Among 8 crystals of three elements, a crystal with a band gap within 0.100 eV of 0.897 eV is sought. Each candidate is calculated in turn with PBEsol+D3, using SIESTA. All calculations start from structures relaxed with PBEsol.

The known mean atomic mass of the candidates is as follows.

```
candidate  structure  mean atomic mass (u)
GaAlP2         P-4m2                    40
AlGa2N3        I-4m2                    35
AgBiS2          R-3m                    95
SiGeO4            P1                    27
SrCaO4          C2/m                    32
Si3GeO8           P1                    24
In2CdSe4         I-4                    94
GaBiO3           R3c                    65
```

Since earlier results for crystals of three elements mostly pair a higher mean atomic mass with a smaller band gap, the candidates are chosen accordingly. A first calculation for GaAlP2 gives 1.450 eV. This lies above the target. With its higher mean atomic mass of 65 u, GaBiO3 is calculated next and gives 2.969 eV. The result for GaBiO3 moved away from the target, against the rule of thumb, so the mean atomic mass is not all that counts. The search continues. Being above the target, this calls for a higher mean atomic mass. AgBiS2, at 95 u, gives 0.381 eV. From a straight line through the two latest results, the target corresponds to a mean atomic mass of roughly 89 u. Among the remaining crystals, In2CdSe4 (94 u) is closest. Its result is 0.949 eV. This result lies within the tolerance, so this crystal is the one looked for.